### Density of Zr4HfO10 (I4/mmm) versus biaxial strain in the (001) plane: search for a target value

The aim is to find the biaxial strain in the (001) plane at which the density of Zr4HfO10 (I4/mmm) reaches 7.313 g/cm³, within 0.010 g/cm³. Calculations with PBEsol in VASP 6.6.1 are used. Only the settings -2.25, -1.5, -0.75 and 0 % are accessible to the calculations.

A first run at 0 % gives 7.222 g/cm³. The current value is too low, and stretching a crystal usually lowers its density. The search therefore moves to -1.5 %, which yields 7.399 g/cm³. The last two runs, joined by a straight line, point to about -0.77 %. The nearest setting, -0.75 %, gives 7.310 g/cm³. This is within tolerance of the target, 7.313 g/cm³, and the search ends after three runs.